**Finding the share of Si replaced by Ge that gives SiS2 (P3_221) a chosen formation energy**

To find the share of Si replaced by Ge at which SiS2 (P3_221) has a formation energy of −0.46 eV/atom within 0.01 eV/atom, runs at several settings are calculated with PBEsol in GPAW. Calculations are available only at 0, 33.3, 66.7 and 100 %.

Starting at 100 %, the result is −0.27 eV/atom. At the first setting, which lies at the edge of the range, the value was too high. The search continues on the only side left, with 66.7 %, and the result is −0.37 eV/atom. On a straight line through the last two runs, the target falls at roughly 37 %. The next run is therefore at 33.3 %, which gives −0.46 eV/atom. This meets the target of −0.46 eV/atom within the tolerance, which ends the search.

The table below lists all of these runs in the order in which they were made.

| share replaced (%) | formation energy (eV/atom) |
|---|---|
| 100 | −0.27 |
| 66.7 | −0.37 |
| 33.3 | −0.46 |